I ask which of 15 single layers has an electron affinity of 6.470 eV, within 0.200 eV, and calculate the electron affinity one candidate at a time with WC in GPAW. Before these calculations, I relaxed the crystal structures with a different method, PBE. Earlier calculations give the band gap for each candidate, as summarised below.

```
candidate   band gap (eV)
Zr2TiSe2S4          0.317
HfSnS4              0.266
SnO                 2.957
PbO                 2.525
MnPtS4              0.619
MnPtSe2S2           0.389
PtS2                1.715
PtSn3S8             1.533
MnPtSe4             0.251
ZrSnS4              0.238
H3ClO               7.137
ZrSn3S8             0.783
ZnCdCl4             4.062
ZnHgCl4             2.541
CrSiTe3             0.537
```

In earlier results for single layers, candidates with a larger band gap mostly showed a smaller electron affinity. I choose the next candidate accordingly.

1. I begin with PtS2 and find an electron affinity of 4.648 eV.
2. With the result below the target, I move to ZrSnS4, whose band gap of 0.238 eV is smaller. The calculation gives 6.357 eV.

The value agrees with 6.470 eV within the tolerance, so this crystal is the answer to the search.